For Mg2TeS (P3m1), at which biaxial strain in the (11-20) plane does the in-plane stress come to 0.775 GPa within 0.100 GPa? This is settled by PBE calculations in VASP. We can run at -2.4, -1.2, +1.2 and +2.4 % and at no other settings.

At −1.2 % the calculation returns −0.736 GPa.

+2.4 % was chosen next because more stretching needs more tensile stress and the last value was too low. It comes out at 1.609 GPa.

A straight line through the last two runs reaches the target at about +1.1 %. The nearest setting available is +1.2 %, which gives 0.789 GPa.

That is near enough to 0.775 GPa. Search finished after three runs.